## The biaxial strain in the (0001) plane at which NbW3SeS7 (P3m1) attains a prescribed density

For NbW3SeS7 (P3m1), the biaxial strain in the (0001) plane is sought at which the density equals 7.25 g/cm³ within a tolerance of 0.02 g/cm³. The calculations use r2SCAN+D3(BJ) in GPAW 26.7.0. At settings other than -1.5, -0.75, 0, +0.75 and +1.5 %, no runs could be done.

At −0.75 %, the first calculation yields 7.17 g/cm³.
It is known that stretching a crystal usually lowers its density. With the current value too low, the search therefore moves to −1.5 %, where the result is 7.26 g/cm³.
This result is close enough to the target of 7.25 g/cm³, so the search stops here, after two runs in total.
A value of exactly 7.25 g/cm³ corresponds, by interpolation, to about −1.417 %.